At which biaxial strain in the (100) plane does the density of Sr2SnO4 (I4/mmm) reach 5.716 g/cm³, to within 0.020 g/cm³? Calculations with SevenNet-0 in SevenNet 0.13.0 answer this. No setting other than -2.4, -1.2, 0, +1.2 and +2.4 % can be run.

Starting at 0 %, the value comes out at 5.516 g/cm³.
So far the result is too low. It is known that stretching a crystal usually lowers its density. The search therefore moves to −2.4 %, which gives 5.703 g/cm³.
That meets the target of 5.716 g/cm³ within the tolerance, so no further runs are needed.